Target: a mean nearest-neighbour distance of 2.1117 Å for SiS2 (I-42d), within 0.0020 Å. The setting to vary is the thickness of a film with (110) faces. All runs use PBE in Quantum ESPRESSO. The search is limited to 8, 10, 12 and 14 Å. Runs cannot be made at any other setting.

A first calculation at 12 Å gives 2.1043 Å. The result lies below the target. A second setting is needed to see the trend. At 10 Å, the value is 2.0950 Å. The target lies the other way. The next setting is 14 Å. It yields 2.1114 Å. That is close enough to 2.1117 Å. No further runs are needed.

Below is the full list of runs. The rows follow the order of the calculations.

```
thickness (Å),mean nearest-neighbour distance (Å)
12,2.1043
10,2.0950
14,2.1114
```